The task is to find the thickness of a film with (010) faces at which SrW2O6 (C2/m) has a minimum direct gap of 2.733 eV. A deviation of 0.020 eV is allowed. Each run is a calculation with HSE06, done in the unnamed plane-wave code. Calculations are available only at 4.4, 8.8, 13.2 and 17.6 Å.

At 4.4 Å, the first calculation gives 4.043 eV. Step 2. The value from the first run is too high. That run used an end setting, so all remaining settings lie on one side of it. We take 13.2 Å next. The result is 2.736 eV. The result lies within the tolerance. We are done after two runs.